### A step-by-step screen of crystals that contain indium for a wanted minimum direct gap

Suppose we need a crystal with a minimum direct gap of 2.20 eV, within 0.06 eV, and we have 11 crystals that contain indium to choose from. The minimum direct gap is calculated with PBEsol0 in PySCF, one candidate at a time. Before these calculations, the crystal structures had already been relaxed with a different method, PBEsol. We already know the mean atomic mass for all candidates, and it is listed below.

| candidate | structure | mean atomic mass (u) |
|---|---|---|
| GaInSe2 | Pmn2_1 | 85.6 |
| GaIn2N3 | P-3m1 | 56.9 |
| AlIn3As3P | P3m1 | 78.4 |
| ScGaIn2N4 | P3m1 | 50.0 |
| In3As2P | I-4m2 | 87.5 |
| ScIn2BN4 | P3m1 | 42.7 |
| InSb | zinc blende | 118.3 |
| AlInAsP | P3m1 | 61.9 |
| Ga3InP4 | P-4m2 | 56.0 |
| Ga3InAsP3 | P3m1 | 61.5 |
| ScAlIn2N4 | P3m1 | 44.7 |

Earlier results for crystals that contain indium show that those with a higher mean atomic mass mostly have a smaller minimum direct gap, and we can use this to guide our choice. A first calculation for AlInAsP gives 2.08 eV. The result is too low. Following our rule, we turn to GaIn2N3, which has a lower mean atomic mass of 56.9 u, and obtain 2.17 eV. So this is the crystal we were looking for, with a result close enough to 2.20 eV. The search took two runs.